The question is at which pressure the density of Mg3ZnO4 (R-3m) comes to 4.38 g/cm³ to within 0.01 g/cm³. It is answered by calculations with SevenNet-l3i5 in SevenNet 0.13.0. No setting other than 0, 3, 6 and 9 GPa can be used in the runs.

At 0 GPa the first result is 4.29 g/cm³. At this stage the result is too low, and pressure raises the density. Setting 6 GPa is therefore run next. It gives 4.46 g/cm³. On a linear estimate the target lies at about 3.2 GPa. Of the settings available, 3 GPa is nearest. It gives 4.38 g/cm³. The result agrees with the target of 4.38 g/cm³ to within the tolerance, so the search is complete after three runs.